Search over the pressure for CaIrO3 (Cmcm), target volume per atom 10.94 Å³, tolerance 0.03 Å³. Method PBEsol, program unnamed. Settings that can be run are limited to -2, -1, 0, 0.3, 0.7, 1.5, 3, 5, 7.5 and 10 GPa.

First run at 10 GPa: 10.57 Å³.

So far the value is too low. The next run uses 1.5 GPa, chosen because pressure lowers the volume per atom. It gives 11.03 Å³.

A linear estimate gives about 3.16 GPa. Run at 3 GPa, nearest possible: 10.94 Å³.

The target was 10.94 Å³, and this result is within tolerance. Done.